Out of 11 crystals of space group Amm2, the aim was to find one with a density of 5.18 g/cm³, allowing 0.20 g/cm³. Candidates were calculated one after another with r2SCAN+rVV10 in VASP. We already had the mean atomic mass for all candidates, as shown in the table.

```json
[
  {"candidate": "Al2PN", "mean atomic mass (u)": 24.7},
  {"candidate": "AlBAsN", "mean atomic mass (u)": 31.7},
  {"candidate": "NaLiTa2O6", "mean atomic mass (u)": 48.8},
  {"candidate": "AlB2N3", "mean atomic mass (u)": 15.1},
  {"candidate": "B4AsN3", "mean atomic mass (u)": 20.0},
  {"candidate": "SnPbTe2", "mean atomic mass (u)": 145.3},
  {"candidate": "Sn2SeS", "mean atomic mass (u)": 87.1},
  {"candidate": "Zn2SeS", "mean atomic mass (u)": 60.4},
  {"candidate": "InBAsN", "mean atomic mass (u)": 53.6},
  {"candidate": "GaBAsN", "mean atomic mass (u)": 42.4},
  {"candidate": "Cd2SeS", "mean atomic mass (u)": 84.0}
]
```

For crystals of space group Amm2, earlier results indicated that a higher mean atomic mass mostly went with a higher density. We used this to choose among the candidates.

A first run was made for Al2PN, giving 2.69 g/cm³. The value lay below the target, so the search moved to a higher mean atomic mass. For Cd2SeS, with 84.0 u, the calculation gave 5.99 g/cm³. Drawing a straight line through the last two results, we estimated that the target lay at a mean atomic mass of about 69.4 u. The closest remaining candidate was Zn2SeS (60.4 u), which gave 5.06 g/cm³. This crystal fell within the tolerance, so the search was complete after three runs.